# A search of crystals that contain arsenic for a given density of states near the Fermi level

The question to be answered is which of 8 crystals that contain arsenic has a density of states near the Fermi level of 0.56 states/eV per atom, within 0.02 states/eV per atom. The density of states near the Fermi level is calculated for one candidate at a time with r2SCAN in the unnamed plane-wave code. Prior to these calculations, each crystal structure was relaxed with LDA. For all candidates, the mean atomic mass is known in advance. The values are as follows.

```
candidate,structure,mean atomic mass (u)
Ga2In2As3F3,R3,65.08
Ta2AsP,Imm2,116.95
Ga5AsP2N2,R3m,51.35
ZrHfAs3Se,P4mm,95.58
In4As3N,R3m,87.26
Hg2AsI,R3m,150.75
CaMn2AsP,P3m1,51.17
NiSiAs,half-Heusler,53.90
```

Among crystals that contain arsenic, a higher mean atomic mass has mostly been found to go with a lower density of states near the Fermi level. The choice of candidates is guided accordingly. The search is begun with Ga5AsP2N2, for which 0.06 states/eV per atom is obtained. As the result is too low, CaMn2AsP is taken next, its mean atomic mass of 51.17 u being lower. The calculation gives 0.55 states/eV per atom. This crystal is therefore the one sought, and the search is ended.